This brief seeks the pressure that brings the density of Ru2AsS (Pmm2) to 9.21 g/cm³ within 0.03 g/cm³, using LDA in GPAW. No settings other than 0, 5, 10 and 15 GPa are available for calculation.

A first run at 0 GPa yields 8.79 g/cm³.

So far the value is too low. It is known that pressure raises the density. Accordingly, 5 GPa is tried next and gives 9.01 g/cm³.

The straight line through the two most recent runs meets the target at about 9.5 GPa. At 10 GPa, the nearest setting, the result is 9.22 g/cm³.

The result is close enough to the target, and no further runs are needed.